We now seek, among 11 crystals that contain bismuth, a crystal with a formation energy of -2.1717 eV/atom, allowing 0.1000 eV/atom. The formation energy is obtained with SevenNet-0 in SevenNet 0.13.0 for one candidate after another. Before any calculation, we have the mean atomic mass of each candidate, as listed below.

| candidate | structure | mean atomic mass (u) |
|---|---|---|
| Co7Ag2Sn2Bi | P3m1 | 90 |
| Ba2NbBiO6 | P4/mmm | 67 |
| InNi2CuBi | P3m1 | 101 |
| AlBiO3 | R3c | 57 |
| InBiO3 | Pnma | 74 |
| NaZr2BiO6 | P4mm | 51 |
| AlRuBi2O6 | R3 | 64 |
| Sc2NbPb4BiO12 | Pmm2 | 71 |
| TiPb2BiO6 | Fm-3m | 77 |
| Rb3Bi | Fm-3m | 116 |
| La3Sc2Al2BiO12 | P-4 | 48 |

Among crystals that contain bismuth, a higher mean atomic mass has mostly gone together with a higher formation energy in earlier results, and the search makes use of this. Starting with Co7Ag2Sn2Bi, we find a formation energy of 0.2901 eV/atom. To bring the value down, we move to a lower mean atomic mass and take La3Sc2Al2BiO12, at 48 u. The calculation gives -3.1195 eV/atom. The two latest results, taken on a straight line, point to a mean atomic mass of roughly 60 u. We choose AlBiO3, whose mean atomic mass of 57 u is the nearest remaining, and obtain -2.1213 eV/atom. The result meets the target of -2.1717 eV/atom within the tolerance, and this crystal is the one sought.